A worked search through point defects in crystals that contain carbon for a given maximum gap near the Fermi level

The question is which of 11 point defects in crystals that contain carbon has a maximum gap near the Fermi level of 0.98 eV, within 0.07 eV. It is answered by calculating the maximum gap near the Fermi level of the candidates one by one, with GFN1-xTB in tblite.

From earlier calculations, the change in volume per atom is already available for every candidate. These values are shown below.

```
candidate  crystal structure                                                                defect  change in volume (%)
SiC2                    P3m1                                                              6.25% Ga                   8.0
Si5PbC6                 P3m1                                             P-doped, cell of 36 atoms                   3.7
Si2GeC3                 P3m1                                                              6.25% Al                   0.7
C                       R-3m                                            Si-doped, cell of 32 atoms                   8.6
GeC                     P3m1                                             N-doped, cell of 40 atoms                   1.2
TiSi3C4                P-4m2                                            Hf-doped, cell of 32 atoms                   2.4
Si3PbC4                 P3m1                                            Ga-doped, cell of 32 atoms                  −1.7
Si5SnC6                 P3m1                                             P-doped, cell of 48 atoms                   2.1
Si7SnC8                  R3m                                                               12.5% B                   2.4
Si4SnC5                 P3m1                                                              8.33% Ga                   1.3
Si3SnC4                 P3m1  Sb-doped, −1.5% biaxial strain in the (0001) plane, cell of 32 atoms                   1.5
```

In earlier results for point defects in crystals that contain carbon, crystals with a larger change in volume per atom mostly showed a smaller maximum gap near the Fermi level. Candidates are therefore picked with this trend in mind.

The first candidate is Hf-doped TiSi3C4, for which a maximum gap near the Fermi level of 0.63 eV is obtained.

This result is too low, so a crystal with a smaller change in volume per atom is chosen next: Si2GeC3 with 6.25% Al, whose change in volume per atom is 0.7 %. It gives 2.31 eV.

By a linear estimate through the last two points, a change in volume per atom of about 2.0 % would be needed. Of the candidates not yet calculated, P-doped Si5SnC6 comes nearest, at 2.1 %, and its result is 1.01 eV.

With this crystal the target is reached, so no further candidates need to be calculated.